Search over biaxial strain in the (0001) plane for MnTl4SnF12 (R-3m). Target density: 6.486 g/cm³ ± 0.005 g/cm³. Method PBEsol, program VASP. We can compute at -1, -0.5, 0, +0.5 and +1 %, and at no setting in between.

Run 1: +0.5 %, result 6.515 g/cm³. Current result: too high. Because stretching a crystal usually lowers its density, +1 % is the setting to try next. The run gives 6.489 g/cm³. This result is close enough to 6.486 g/cm³, and the search ends.